### Share of N replaced by C needed for a chosen density of states near the Fermi level in NbN (WC type)

The aim here is to find the share of N replaced by C at which NbN (WC type) has a density of states near the Fermi level of 0.163 states/eV per atom, give or take 0.030 states/eV per atom. Each run uses rev-vdW-DF2 in CP2K 2026.2. Before these calculations, the crystal structures were relaxed with r2SCAN. For this, the options are 0, 25, 50, 75 and 100 %, with nothing outside that list.

At 75 %, the first result is 0.654 states/eV per atom. The value is too high so far. One run is not enough to tell which direction helps, so we try 100 % next, which gives 0.755 states/eV per atom. The result moved the wrong way, so 25 %, on the other side, comes next. It gives 0.361 states/eV per atom.

Right direction, but still short of the target. The next run is further along, at 0 %, and gives 0.158 states/eV per atom. With 0.158 states/eV per atom at 0 %, the target of 0.163 states/eV per atom is met, after four runs. For exactly 0.163 states/eV per atom, interpolating between the runs gives a setting of about 0.6 %.

All of the runs above appear in the following table, in order of execution.

```
share replaced (%)  DOS within 0.4 eV of the Fermi level (states/eV per atom)
75                                                                      0.654
100                                                                     0.755
25                                                                      0.361
0                                                                       0.158
```